At what biaxial strain in the (110) plane does TaAl3 (I4/mmm) reach a density of 7.12 g/cm³, within 0.02 g/cm³? I addressed this with a series of PBEsol calculations in the unnamed code. Calculations can be carried out only at the following settings: -3.6, -2.4, -1.2 and 0 %.

The first run, at 0 %, gave 6.98 g/cm³.

Given that stretching a crystal usually lowers its density, and that the value so far was too low, the appropriate next setting was −2.4 %. At this setting I found 7.27 g/cm³.

From a linear estimate through the last two points, the target should lie at roughly −1.2 %. I chose −1.2 % as the nearest available setting, which gave 7.12 g/cm³.

With this value inside the tolerance, I stopped the search after three runs in total.